For Te (fcc), runs with LDA in VASP 6.6.1 search for the volume per atom that brings the pressure to 7 GPa, within 1 GPa. Sampling is restricted to 24.323, 25.38, 26.438, 27.495, 28.553 and 29.61 Å³, with nothing in between.

With 26.438 Å³ as the starting point, the value is 0 GPa.

Next is 24.323 Å³, chosen because a smaller volume means a higher pressure and the value so far is too low. It gives 7 GPa. The target of 7 GPa is met within the tolerance, and the search is complete after two runs.